## Finding the share of Sc replaced by Zr that gives Sc4GaIn (P-6m2) the wanted lattice parameter c

The task here is to find the share of Sc replaced by Zr at which Sc4GaIn (P-6m2) has a lattice parameter c of 6.0967 Å, allowing 0.0200 Å either way. The calculations use MACE-MPA-0 in MACE 0.3.16. For this question, I am limited to 0, 25, 50, 75 and 100 %.

The first run, at 0 %, gives 6.3176 Å. My first run used a setting at the end of the range, and its value came out too high. Only settings on one side remain, so I try 25 % next, which gives 6.2347 Å. A straight line through the last two runs reaches the target at about 67 %. The nearest setting available is 75 %, which gives 6.0864 Å. That meets the tolerance, and the search is complete.